Which strain along [0001] under uniaxial stress gives FeRuBi2O6 (R3) a density of 8.930 g/cm³? A result within 0.008 g/cm³ counts as a hit. Runs are made with r2SCAN in VASP. The calculations can be done only at -1.6, -0.8, 0, +0.8 and +1.6 %.

A first run at 0 % gives 8.891 g/cm³.

Our value is too low. It is known that stretching a crystal usually lowers its density. This points to -0.8 % as the next setting. With -0.8 %, the value is 8.929 g/cm³.

The result agrees with 8.930 g/cm³ within the tolerance. The search ends after two runs.